Search over pressure for CoPd3Si3Ge (Pm). Target mean nearest-neighbour distance: 2.371 Å within 0.001 Å. Each run is a PET-MAD-S 1.6 calculation in UPET. The choice is limited to 0, 2, 4 and 8 GPa. Runs at other settings are not possible.

Starting point: 0 GPa. Result: 2.379 Å. The value so far is too high. It is known that pressure usually brings the atoms closer together. So the next setting is 4 GPa. It gives 2.364 Å.

Drawing a straight line through the two latest runs points to about 2.1 GPa. So the next run is at 2 GPa, which gives 2.371 Å. This is close enough. The search is complete after three runs.